For AlB3N4 (Pm), I need the strain along [100] under uniaxial stress that brings the band gap to 4.326 eV, within 0.010 eV. The runs use HSE06@PBE in GPAW 26.7.0. All structures had been relaxed with rev-vdW-DF2 first. I can only run the calculation at -2, -1, 0, +1 and +2 %.

At −2 % the result is 4.180 eV.

Since the first run sat at an extreme setting and gave too low a value, only one direction is left to search. The next run used −1 %. It gave 4.197 eV.

Closer, not there yet. I continue to +1 % and get 4.325 eV.

This is close enough to 4.326 eV. The search ends after three runs.